Calculations with rigid-ion Morse, run in LAMMPS, can tell us at which pressure the volume per atom of SrZrAl2O6 (P4/mmm) comes to 9.83 Å³, within a tolerance of 0.02 Å³. It helps to keep in mind that the calculations cover just 0, 2, 4, 6 and 8 GPa, and nothing beyond these settings.

We begin at 6 GPa, which gives 9.90 Å³.

The value so far is too high. Since pressure lowers the volume per atom, the next setting to try is 8 GPa, on the side this points to. It gives 9.82 Å³. With this, the target of 9.83 Å³ is met within the tolerance, and no further runs are needed.